# Films that contain bromine screened for a target ionisation energy

Which of 11 films that contain bromine has an ionisation energy of 5.75 eV, within 0.03 eV? To answer this, the ionisation energy was calculated for one candidate at a time with LDA in CP2K. Structural relaxation had been carried out separately with r2SCAN, prior to the calculations reported here. From earlier calculations, the band gap is already known for every candidate. These values are collected below.

| candidate | crystal structure | film | band gap (eV) |
|---|---|---|---|
| CsCaBr3(10-10) | P6_3/mmc | 13.4 Å | 4.12 |
| Cs2ScCoBr6(10-10) | P-3m1 | 13.1 Å | 0.63 |
| CdBiS2Br(010) | C2/m | 8.0 Å | 1.67 |
| MgInBr3(001) | Pnma | 15.1 Å | 1.99 |
| Cs2SnBr6(111) | Fm-3m | 18.7 Å | 1.35 |
| Si2Ge2Br(0001) | – | 13 Å, H-capped, Br at the surface | 0.41 |
| Cs2MgCdBr6(10-10) | P-3m1 | 6.6 Å | 3.37 |
| Na3BrCl2(110) | I4/mmm | 11.4 Å | 4.48 |
| AgBr(110) | rock salt | 14.0 Å | 0.45 |
| RbKIBr(110) | P4/mmm | 13.8 Å | 3.83 |
| Rb2CuBr2Cl2(001) | Cmce | 7.1 Å | 0.68 |

Earlier results for films that contain bromine show that those with a larger band gap mostly have a higher ionisation energy. This trend guided the choice of candidates.

The search opens with MgInBr3(001), whose ionisation energy comes out at 6.09 eV. The value lies above the target. The search therefore moves to Cs2SnBr6(111), whose band gap of 1.35 eV is smaller, and obtains 6.49 eV. Against the expectation from the band gap, Cs2SnBr6(111) moves the result away from the target, showing that other factors matter as well. As the value is above the target, Si2Ge2Br(0001) is chosen next for its smaller band gap of 0.41 eV, and it gives 5.69 eV. The linear estimate based on the last two results is a band gap of about 0.48 eV. Of the candidates not yet calculated, AgBr(110) (0.45 eV) lies nearest and yields 5.76 eV. This matches 5.75 eV within the tolerance, and the search ends with this crystal.